Calculations with PBE in VASP 6.6.1 are run on 11 crystals of space group I4/mmm in turn. The aim is a maximum zone-centre phonon frequency without LO shift of 1845 cm⁻¹. The tolerance is 70 cm⁻¹.

The table below gives the known mean nearest-neighbour distance of each candidate. The values are taken from earlier calculations.

| candidate | mean nearest-neighbour distance (Å) |
|---|---|
| Sr2TiO4 | 2.1258 |
| Cu2Ir | 2.6008 |
| SrC2 | 1.7669 |
| FeCo2 | 2.4577 |
| CaC2 | 1.6974 |
| Sc3Al2N5 | 2.1236 |
| NaLi2F3 | 2.0107 |
| SrAl4 | 2.8051 |
| TaAs2 | 2.7832 |
| TaNi2 | 2.6001 |
| YPd2Si2 | 2.5497 |

The choice of candidates is guided by earlier results for crystals of space group I4/mmm. In these, the maximum zone-centre phonon frequency without LO shift is mostly lower when the mean nearest-neighbour distance is larger.

The first calculation is for Cu2Ir. The maximum zone-centre phonon frequency without LO shift is 226 cm⁻¹. The target is higher than this result. The next choice is CaC2, whose mean nearest-neighbour distance is smaller, at 1.6974 Å. It gives 1861 cm⁻¹. This crystal is the one that was looked for. The search ends here.